Search over strain along [111] under uniaxial stress for a chosen mean nearest-neighbour distance of ZnO (zinc blende)

The target was a mean nearest-neighbour distance of 1.9667 Å for ZnO (zinc blende), within 0.0005 Å, reached by varying the strain along [111] under uniaxial stress. The calculations used PBEsol in Quantum ESPRESSO. Runs were possible only at -4.5, -3, -1.5 and 0 %.

The first run, at 0 %, gave 1.9705 Å. It is known that stretching a crystal usually moves its atoms apart. Because the current value was too high, -1.5 % was chosen next. It gave 1.9664 Å. This was within the tolerance, and the search for 1.9667 Å ended after two runs.